Among crystals that contain oxygen: finding a crystal with a given maximum zone-centre phonon frequency without LO shift

The task was to find a crystal with a maximum zone-centre phonon frequency without LO shift of 690 cm⁻¹, within 10 cm⁻¹, among 9 crystals that contain oxygen. Calculations used PBEsol in the unnamed plane-wave code, one crystal after another.

Earlier work had computed the mean nearest-neighbour distance for all candidates. The values follow.

| candidate | structure | mean nearest-neighbour distance (Å) |
|---|---|---|
| GeSO3 | P2_1/m | 1.649 |
| LaLuAl2O6 | P-3m1 | 1.939 |
| TaNbV2O10 | Pm | 1.773 |
| CaZn5O6 | P3m1 | 1.982 |
| ZrHf3O8 | P-43m | 2.088 |
| AlGa2Ag3O6 | C2/m | 1.976 |
| LiRePb2O6 | Fm-3m | 2.078 |
| TaPb2BiO6 | I4/m | 2.144 |
| Sc3AlO | Pm-3m | 2.348 |

Earlier results for crystals that contain oxygen showed a pattern. Those with a larger mean nearest-neighbour distance mostly had a lower maximum zone-centre phonon frequency without LO shift. This guided the choice.

The first candidate was TaNbV2O10. Its maximum zone-centre phonon frequency without LO shift came out as 976 cm⁻¹. This was too high. We picked TaPb2BiO6, with a larger mean nearest-neighbour distance of 2.144 Å. The result was 764 cm⁻¹. We drew a straight line through the last two results. It reached the target at a mean nearest-neighbour distance of about 2.274 Å. The closest remaining candidate was Sc3AlO (2.348 Å). It gave 506 cm⁻¹. The search ended without a match. The results so far and the search rule put the wanted mean nearest-neighbour distance between 2.144 Å and 2.348 Å. No untried candidate lay in that range. The closest result was that of TaPb2BiO6, at 764 cm⁻¹.